This section determines the strain along [001] under uniaxial stress at which Mg3N2O8 (P2_1/c) has a volume per atom of 10.440 Å³, to within 0.010 Å³, using PET-OMAD-S calculations in UPET 0.3.1. I could run the calculations only at the following settings: -2, -1, 0, +1 and +2 %.

At −2 %, the first calculation yielded 10.357 Å³. The last result was too low, and because stretching a crystal usually gives it more volume, the following run used −1 %. It returned 10.443 Å³.

Since this value lies within the tolerance, no further runs were needed, and the search took two runs in total. An interpolation between the runs places the exact value of 10.440 Å³ at about −1.03 %.